The goal is a crystal with a defect formation energy of 1.47 eV, within 0.10 eV, from among 14 point defects in crystals that contain tellurium. Each candidate is computed separately using LDA in the unnamed plane-wave code.

Earlier calculations provide the following maximum shift of a host atom for the candidates.

| candidate | crystal structure | defect | max. shift of a host atom (Å) |
|---|---|---|---|
| CdPbTe2 | R-3m | Pb-on-Te antisite, cell of 28 atoms | 0.118 |
| La7PdRuTe2 | Cm | La vacancy (site 7 of 7), cell of 32 atoms | 0.646 |
| ZnCd3Te4 | P-43m | Cd-on-Zn antisite, cell of 32 atoms | 0.147 |
| Bi3Sb3Te5Se4 | – | Se-on-Te antisite (site 5 of 5), sheet, cell of 30 atoms | 0.049 |
| TaNbTe2S2 | P-6m2 | Nb vacancy, cell of 23 atoms | 0.096 |
| Te | P3_121 | H interstitial, cell of 28 atoms | 0.372 |
| Cd7Te2S5 | R3m | Cd vacancy (site 2 of 7), cell of 41 atoms | 0.511 |
| Zn3BeCd4Te8 | Pm | Zn-on-Cd antisite (site 2 of 4), cell of 32 atoms | 0.155 |
| CoPdTe4 | P2/m | Co vacancy, cell of 23 atoms | 0.296 |
| YBiTeO2 | I4mm | Bi vacancy, cell of 24 atoms | 0.207 |
| Mg3Cd5Te6Se2 | R3m | Mg-on-Cd antisite (site 2 of 5), cell of 48 atoms | 0.023 |
| Cr2Te3 | R-3 | Te interstitial, cell of 31 atoms | 2.963 |
| Hg8Te2Se3S3 | P3m1 | Se-on-S antisite (site 1 of 3), cell of 48 atoms | 0.137 |
| Zn2CdHg2Te5 | Cm | Hg-on-Zn antisite (site 2 of 2), cell of 30 atoms | 0.166 |

In earlier results for point defects in crystals that contain tellurium, the maximum shift of a host atom and the defect formation energy mostly rise together: a larger maximum shift of a host atom comes with a higher defect formation energy. The search uses this.

The calculation for the Bi vacancy in YBiTeO2, the first candidate, yields 3.36 eV.

Since the value is too high, the search moves to a smaller maximum shift of a host atom. The Mg-on-Cd antisite in Mg3Cd5Te6Se2, with 0.023 Å, gives -0.96 eV.

Joining the last two results by a straight line gives a maximum shift of a host atom of about 0.126 Å for the target. The Pb-on-Te antisite in CdPbTe2, whose maximum shift of a host atom is 0.118 Å, is the nearest remaining choice and gives 1.45 eV.

The result matches the target of 1.47 eV within the tolerance. This crystal is the one looked for.